Sought: the biaxial strain in the (0001) plane that gives CaGe2 (P6_3mc) a volume per atom of 23.8 Å³ ± 0.1 Å³. Method: PET-MAD-S 1.6. Program: UPET. Calculations are available only at 0, +1, +2 and +3 %.

The search begins at 0 % with a result of 23.5 Å³.

The result is too low. The next setting, +1 %, was taken on the side indicated by the fact that stretching a crystal usually gives it more volume. It gave 23.8 Å³. This satisfies the tolerance for the target value 23.8 Å³, and the search ends after two runs.